The mean nearest-neighbour distance of Zr5Al2C3 (R-3m) was to be brought to 2.3984 Å, within 0.0020 Å, by choosing the biaxial strain in the (0001) plane. Each run used PBEsol in VASP. Runs were possible only at -4.5, -3, -1.5 and 0 %.

Run 1 was made at 0 % and gave 2.4246 Å. The last value came out too high. As stretching a crystal usually moves its atoms apart, the appropriate side was clear, and -3 % produced 2.3988 Å. The result fell inside the tolerance, so no further runs were made. The search took two runs.